**Searching over the biaxial strain in the (0001) plane for a chosen effective electron mass of W3MoS8 (P-6m2)**

Which biaxial strain in the (0001) plane brings the effective electron mass of W3MoS8 (P-6m2) to 0.931 mₑ, give or take 0.020 mₑ? The calculations below, done with GFN1-xTB in tblite 0.8.0, settle it. Keep in mind that calculations could only be done for -1.2, 0, +1.2 and +2.4 %.

At −1.2 %, the first calculation comes out at 0.989 mₑ.

With the first run at the end of the range already too high, the search could only move one way. Running +1.2 % gave 0.828 mₑ.

Based on a straight line through the previous two runs, about −0.3 % should do it. Running at 0 %, the nearest option, gives 0.887 mₑ.

In the end no available setting works. The target, 0.931 mₑ, lies between the results of the neighbouring settings −1.2 % and 0 %, and both fall outside the tolerance. 0 % is closest, at 0.887 mₑ, and a straight-line estimate between the two puts the target near −0.5 %.